Which pressure brings TiSi2 (Fddd) to the wanted volume per atom?

The task is to find the pressure that brings the volume per atom of TiSi2 (Fddd) to 14.164 Å³, within 0.040 Å³. Calculations with SevenNet-l3i5 in SevenNet 0.13.0 answer it. We restrict the search to 0, 3, 6 and 9 GPa, since the setup allows runs at these settings only.

The first result is 13.435 Å³, at 9 GPa.

The current value is too low, and pressure lowers the volume per atom. The next run therefore uses 6 GPa and returns 13.665 Å³.

The last two runs define a straight line that meets the target at roughly −0.5 GPa. We take 0 GPa, the nearest available setting, and obtain 14.172 Å³.

That meets the tolerance, and the search for 14.164 Å³ ends here.